The question is which of 14 films with (010) faces has an electron affinity of 2.4 eV, within 0.2 eV. We calculate the electron affinity one candidate at a time with PBEsol in SIESTA. From earlier calculations, the candidates have the following values of mean nearest-neighbour distance:

```
candidate,crystal structure,film,mean nearest-neighbour distance (Å)
KIO3(010),P2_1/m,9.6 Å,2.0287
ZrO2(010),Pnma,8.0 Å,1.9595
HfO2(010),P2_1/c,7.7 Å,2.0033
SiSnSeO3(010),–,"9 Å, Se at the surface",1.8969
PbF2(010),Pnma,9.6 Å,2.4086
Nb2O5(010),Pmmn,6.5 Å,1.8845
TaSeN(010),P2_1/c,8.6 Å,2.1770
PbSO3(010),P2_1/m,8.0 Å,1.7631
ZrHfO4(010),Cmmm,6.9 Å,1.9943
CaCl2(010),Pnnm,19.2 Å,2.6993
SnSiO4(010),–,"9 Å, O at the surface",1.8013
Zn2NCl(010),Pna2_1,10.9 Å,1.9902
CaF2(010),Pmc2_1,8.3 Å,2.2181
MgZn3O4(010),Amm2,7.8 Å,1.9039
```

Among films with (010) faces, those with a larger mean nearest-neighbour distance mostly have a smaller electron affinity, judging by earlier results. That shapes which candidate we try.

Our first run is on PbSO3(010), which gives 3.5 eV. Since the value is too high, we try ZrO2(010), which has a larger mean nearest-neighbour distance of 1.9595 Å. Result: 2.5 eV. This crystal fits the requirement, which wraps up the search after two runs.